The task is to find the strain along [1-100] under uniaxial stress at which Mg2TiSiO6 (R3) has a volume per atom of 9.70 Å³, to within 0.01 Å³. The answer is sought through PBE calculations in VASP. Results can be obtained at -3, -2, -1 and 0 % and at no other setting.

The search begins at 0 %, which gives 9.74 Å³. The search has so far produced a value that is too high. Because stretching a crystal usually gives it more volume, it proceeds to -2 %, where the result is 9.66 Å³. A linear estimate from the last two results places the target near -1.0 %. The closest setting that can be used is -1 %, which yields 9.70 Å³. That result lies within the tolerance, and the search is complete.